**Reaching a set density in Ba2HfTiO6 (P4/mmm) by adjusting the biaxial strain in the (100) plane**

For Ba2HfTiO6 (P4/mmm), the biaxial strain in the (100) plane is varied until the density reaches 6.983 g/cm³ within 0.010 g/cm³. Each run is a SevenNet-l3i5 calculation in SevenNet 0.13.0. Results are available for 0, +0.75, +1.5 and +2.25 %, and nowhere in between.

First, at 0 %: 7.063 g/cm³. So far the result is too high, and stretching a crystal usually lowers its density. This points to +1.5 % as the next setting. It gives 6.918 g/cm³.

The last two runs, joined by a straight line, point to about +0.83 %. The nearest setting available is +0.75 %, and it gives 6.990 g/cm³. That result is close enough to 6.983 g/cm³, and the search stops after three runs.

All runs from the description above are collected here in the order of execution.

\begin{tabular}{lr}
\hline
strain (\%) & density (g/cm³) \\
\hline
0 & 7.063 \\
1.5 & 6.918 \\
0.75 & 6.990 \\
\hline
\end{tabular}